### Finding the strain along [110] under uniaxial stress that gives Si (I4_1/amd) a target transverse strain

This search asks at which strain along [110] under uniaxial stress the transverse strain of Si (I4_1/amd) reaches 0.305 %, within 0.070 %. PET-OMAD-S calculations in UPET 0.3.1 answer it. Runs exist only at the following settings: -2.4, -1.2, +1.2 and +2.4 %.

Starting at +2.4 %, the calculation gives -0.711 %.

The current value is too low, and a crystal that is stretched in one direction usually shrinks across it. The search therefore continues with -1.2 %, where it finds 0.342 %.

The target, 0.305 %, is reached within the tolerance, and the search stops.